# Finding the biaxial strain in the (0001) plane that gives TiCd2GeO6 (R3) a chosen strain normal to the plane

For TiCd2GeO6 (R3), I searched for the biaxial strain in the (0001) plane that gives a strain normal to the plane of 1.00 % within 0.20 %, using calculations with PBE in Quantum ESPRESSO. The settings available to me were -2, -1, +1 and +2 %, and no others.

I began with a run at +1 %, which gave -0.88 %. Because a crystal that is stretched in a plane usually gets thinner across it, and my value was too low, I tried -1 % next and obtained 0.91 %. The result is within the tolerance, which ended the search after two runs.